Using PET-OMAD-S in UPET 0.3.1, we vary the biaxial strain in the (001) plane for BaZr2PbO6 (P4/mmm) until its density comes to 7.286 g/cm³, within 0.010 g/cm³. Keep in mind that runs can be done only at -1, -0.5, 0, +0.5 and +1 %.

We start at 0 % and obtain 7.179 g/cm³. Our value is too low. It is known that stretching a crystal usually lowers its density. Following that, we try -0.5 % and obtain 7.231 g/cm³. A straight line through the last two runs reaches the target at about -1.03 %. The nearest available setting is -1 %, which gives 7.284 g/cm³. This is within the tolerance, so the search ends here.

Here is the full list of runs, kept in the order in which they were made.

```json
[
  {"strain (%)": 0, "density (g/cm³)": 7.179},
  {"strain (%)": -0.5, "density (g/cm³)": 7.231},
  {"strain (%)": -1, "density (g/cm³)": 7.284}
]
```